# Dependence of the in-plane stress of V6GeSn (Pm-3) on biaxial strain in the (001) plane

The question addressed is at which biaxial strain in the (001) plane the in-plane stress of V6GeSn (Pm-3) comes to −7.89 GPa, within 0.70 GPa. It is answered with SevenNet-0 calculations in SevenNet 0.13.0. Only the settings -3, -1.5, +1.5 and +3 % are available for runs.

A value of −3.22 GPa results from the initial run at −1.5 %. Because more stretching needs more tensile stress, and the value so far is too high, the search was moved to −3 %. A value of −7.88 GPa was found. This is within the tolerance, and the search ends after two runs.